**Searching crystals of three elements for one with the wanted formation energy**

Here is the search for a formation energy of −1.278 eV/atom, within 0.070 eV/atom, among 11 crystals of three elements. The formation energy was calculated for one candidate at a time, with PBEsol in SIESTA 5.4.2. The table below lists each candidate together with its mean atomic mass, known beforehand.

```
candidate           mean atomic mass (u)
Li2MnF6 (P4_2/mnm)                    20
LuCu4Pt (F-43m)                      104
Nb4As3C (Pmmm)                        76
Hg4TeSe3 (Cm)                        146
Co2NiCu2 (Imm2)                       61
Ge2SnO4 (Pbam)                        47
Ti3Nb2Cu5 (P3m1)                      65
K4HgP2 (R-3m)                         60
Zr2InNi2 (P4/mbm)                     83
Sc3GaO (Pm-3m)                        44
Ga4CdAu (Pmn2_1)                      98
```

Earlier results for crystals of three elements show that those with a higher mean atomic mass mostly have a higher formation energy, and I used that to guide the choice. The first candidate was Hg4TeSe3, with a formation energy of −0.225 eV/atom. Since the result is above the target, I picked LuCu4Pt, whose mean atomic mass is lower, at 104 u. It came out at −0.433 eV/atom. With the result too high, I turned to Nb4As3C, which has a lower mean atomic mass (76 u), and obtained −0.270 eV/atom. The value for Nb4As3C moved away from the target rather than towards it, a sign that the mean atomic mass alone doesn't decide things. Being above the target, this pointed towards a lower mean atomic mass, so I took Sc3GaO next, with a mean atomic mass of 44 u, and got −1.669 eV/atom. Drawing a straight line through the two latest results gives about 53 u for the mean atomic mass. Ge2SnO4, at 47 u, is the nearest of the remaining crystals, and its result was −1.288 eV/atom. This crystal fits the target, so no further candidates needed checking.